## Search for the biaxial strain in the (100) plane that gives TaPt3Se8 (P2/m) the wanted density

The aim is to find the biaxial strain in the (100) plane at which TaPt3Se8 (P2/m) has a density of 9.081 g/cm³ (within 0.007 g/cm³), using PBE+D3(BJ) calculations carried out with VASP. At 0, +1.2, +2.4 and +3.6 %, and at no other setting, runs could be performed.

The first run, at +1.2 %, gives 9.126 g/cm³. The value obtained so far is too high. Since stretching a crystal usually lowers its density, the next run uses +3.6 %, which gives 9.027 g/cm³. The linear estimate based on the last two runs is about +2.3 %. Running at the nearest available setting, +2.4 %, yields 9.077 g/cm³. That is close enough to 9.081 g/cm³, and the search concludes after three runs.